Which of 16 crystals that contain indium has a band gap of 5.016 eV, within 0.100 eV? The candidates are calculated one by one with PBE0@PBE in GPAW 26.7.0. Prior to these calculations, all structures were relaxed with PBEsol. The known mean atomic masses of the candidates are listed in the table below.

| candidate | mean atomic mass (u) |
|---|---|
| YGaIn2N4 (P3m1) | 56 |
| Li2AlInS4 (I-4) | 35 |
| Al3Ga2InP6 (Pm) | 43 |
| AlGaInN3 (P2_1) | 42 |
| AlInAs2 (P-4m2) | 73 |
| GaIn2AsP2 (I-4m2) | 73 |
| AlGa2InP4 (I-42m) | 51 |
| Al2GaInO6 (P-3m1) | 33 |
| InBSbP (P3m1) | 70 |
| Al3In5AsP7 (Cm) | 59 |
| Al2GaIn3N6 (Cm) | 46 |
| Na3YIn2S6 (C2/m) | 48 |
| Cs2InAgCl6 (Fm-3m) | 70 |
| Y3Ga3In2N8 (Cm) | 51 |
| ZnIn4CdO8 (F-43m) | 55 |
| AlInAs2 (I-42d) | 73 |

In earlier results for crystals that contain indium, the mean atomic mass and the band gap mostly move in opposite directions: a higher mean atomic mass goes with a smaller band gap. This is used to select candidates.

1. A first calculation for Al3In5AsP7 yields 2.637 eV.
2. As the value falls short of the target, the next candidate is chosen with a lower mean atomic mass. This is Al2GaInO6 (33 u), which yields 5.079 eV.

The search is complete, since this crystal meets the target, 5.016 eV.